The biaxial strain in the (001) plane is varied until the volume per atom of CdHgO2 (P4/mmm) comes to 14.300 Å³, within 0.010 Å³. The runs use PBE in GPAW. Runs can only be done at 0, +0.8, +1.6 and +2.4 %.

The search starts at 0 %. The result is 14.263 Å³. So far the result is too low. It is known that stretching a crystal usually gives it more volume. This points to +1.6 % as the next setting, which gives 14.419 Å³. Between 0 % and +1.6 % the value passes the target. A run at +0.8 % in that range gives 14.335 Å³. The target of 14.300 Å³ lies between the results for 0 % and +0.8 %, which are neighbouring settings. Neither result is within the tolerance. The closer one is +0.8 %, with 14.335 Å³. A straight line between the two results reaches the target at about +0.41 %.